Determination of the strain along [100] under uniaxial stress at which Ti3WSi4 (Pm) attains a specified mean nearest-neighbour distance

This record addresses the following question: at which strain along [100] under uniaxial stress does the mean nearest-neighbour distance of Ti3WSi4 (Pm) reach 2.483 Å, within 0.001 Å? The answer is determined by calculations with PET-OMat-S in UPET. Results exist for the settings -1, -0.5, 0, +0.5 and +1 % only. Intermediate settings were not computed.

The run at 0 %, the first of the series, gives 2.478 Å. As stretching a crystal usually moves its atoms apart, and the value obtained so far was too low, the search continued with +0.5 %. The result was 2.483 Å. This value lies within the tolerance of the target, and the search stops after two runs.